A worked search: maximum atomic spin moment across crystals that contain nickel

The task is to find a crystal with a maximum atomic spin moment of 3.0 μB among 10 crystals that contain nickel. A result within 0.1 μB counts. We run r2SCAN-L in VASP 6.6.1, one candidate at a time. All structures had already been relaxed with PBEsol. The calculations here used those structures. Each candidate's density of states near the Fermi level is known from earlier calculations. The table lists them.

```
candidate          DOS within 0.2 eV of the Fermi level (states/eV per atom)
MnNiGe (P6_3/mmc)                                                        0.6
CoNi4 (C2/m)                                                             1.2
CoNi2 (P-3m1)                                                            1.1
FeCo2Ni (P4/mmm)                                                         0.8
MnNiSi (P6_3/mmc)                                                        0.5
CoNi5 (C2/m)                                                             1.1
MnGaNi (P6_3/mmc)                                                        0.6
MnGaNi2 (I4/mmm)                                                         0.4
MnNiSn (P6_3/mmc)                                                        0.6
Co3Ni2 (P-3m1)                                                           1.0
```

For crystals that contain nickel, past results show a trend. When the density of states near the Fermi level is higher, the maximum atomic spin moment is mostly smaller. We let this guide the search.

First up: MnGaNi2. We get a maximum atomic spin moment of 3.4 μB. Above the target, so the next candidate should have a higher density of states near the Fermi level. MnNiGe, at 0.6 states/eV per atom, gives 2.9 μB. So this is the crystal that matches the target of 3.0 μB. The search ends.